Task: among 12 nitrogen-doped crystals that contain oxygen, locate one whose gap between filled and empty levels lies within 0.070 eV of 1.913 eV. Each candidate gets its own r2SCAN+D3(BJ)-ATM calculation in the unnamed code. The table lists the change in volume per atom of every candidate, taken from earlier calculations.

\begin{tabular}{lrrr}
\hline
candidate & crystal structure & defect & change in volume (\%) \\
\hline
SrTiO3 & cubic perovskite & N-doped, cell of 40 atoms & 0.6 \\
InGaZnO4 & R3m & N-doped, cell of 28 atoms & 0.4 \\
MgO & I4/mmm & N-doped, +0.8\% biaxial strain in the (001) plane, cell of 54 atoms & 0.3 \\
Si3GeO8 & Cmmm & N-doped, cell of 48 atoms & 0.5 \\
KNbO3 & Amm2 & N-doped, cell of 40 atoms & 0.6 \\
SnO2 & P4\_2/mnm & N-doped, cell of 48 atoms & 0.5 \\
Na3InP2O8 & C2/m & N-doped, cell of 42 atoms & 0.7 \\
Ba2LaRuO6 & P-1 & N-doped, cell of 40 atoms & 0.4 \\
MgSb2O6 & P4\_2/mnm & N-doped, cell of 36 atoms & 0.8 \\
ZnO & wurtzite & N-doped, cell of 36 atoms & 0.0 \\
Ba2LaSbO6 & R-3 & N-doped, cell of 40 atoms & 0.5 \\
ThO2 & I4/mmm & N-doped, −2\% biaxial strain in the (001) plane, cell of 24 atoms & 0.5 \\
\hline
\end{tabular}

The choice follows a trend from earlier results: in nitrogen-doped crystals that contain oxygen, the change in volume per atom and gap between filled and empty levels mostly rise together, so a larger change in volume per atom points to a larger gap between filled and empty levels.

We start with N-doped Ba2LaRuO6 and get 0.456 eV. Below target, so a larger change in volume per atom is next: N-doped MgSb2O6 (0.8 %) gives 1.914 eV. This crystal is the one the search looks for, so it stops here.